For BaCaTi2O6 (Fm-3m), I determine with rigid-ion Morse calculations in LAMMPS the biaxial strain in the (110) plane at which the mean nearest-neighbour distance comes to 2.1382 Å within 0.0008 Å. I could only run calculations at 0, +1, +2 and +3 %, so the answer is restricted to these settings.

My first run, at +3 %, gives 2.1400 Å. At this point my result was too high. It is known that stretching a crystal usually moves its atoms apart, so the next setting I chose was +2 %, and it yielded 2.1358 Å. I end this search without a suitable setting. The target of 2.1382 Å falls between the results of the neighbouring settings +2 % and +3 %, and both lie outside the tolerance. The better of them is +3 %, giving 2.1400 Å. A straight-line estimate between them puts the target near +2.6 %.